Of 13 crystals that contain caesium, the one whose effective electron mass equals 0.47 mₑ to within 0.03 mₑ is to be identified. Calculations are done singly, with r2SCAN using VASP. The table below lists the band gap of the candidates, taken from previous calculations.

```
candidate             band gap (eV)
Cs4GePb3Br12 (Im-3m)          1.688
CsAu3O2 (P-3m1)               2.214
Cs3Sb (Fm-3m)                 1.247
Cs2GeCl6 (Fm-3m)              2.662
CsAlBr2Cl2 (R3m)              1.290
Cs2LiInCl6 (R-3m)             3.984
CsSnI2Cl (P4/mmm)             0.473
CsGeBr2Cl (Cm)                1.623
CsYSe2 (R-3m)                 2.232
CsRbPt3S4 (Cmmm)              1.728
Cs2SnBr6 (Fm-3m)              1.818
Cs2SiCl5F (I4mm)              4.322
CsKNaYCl6 (F-43m)             5.673
```

Earlier results for crystals that contain caesium show that those with a larger band gap mostly have a larger effective electron mass. This trend guides the choice of candidates here.

Starting with CsGeBr2Cl, the result was 0.25 mₑ. The result falls short of the target. The next candidate is therefore CsYSe2, whose band gap is larger at 2.232 eV. Its result was 0.48 mₑ. The result matches the target of 0.47 mₑ, so this is the crystal that was looked for. The search took two runs.